Calculations with PBEsol in FLEUR MaX-R8.1 are used to determine the strain along [001] under uniaxial stress at which Y2ScInN4 (C2/m) has a band gap of 0.814 eV, to within 0.005 eV. No settings other than -2.4, -1.2, 0, +1.2 and +2.4 % were considered in the runs.

We begin at 0 %, where the calculation yields 0.870 eV. As the result is too high and the direction of change is not yet known, a second calculation at -2.4 % follows, giving 0.910 eV. Fitting a straight line to the last two results gives an estimate of about +3.4 %. The nearest available choice is +2.4 %, where the calculation returns 0.817 eV. That result is close enough to the target, so no further runs are needed. In total the search took three runs.

The following table summarizes each of the runs described above, in order of execution.

```
strain (%),band gap (eV)
0,0.870
-2.4,0.910
2.4,0.817
```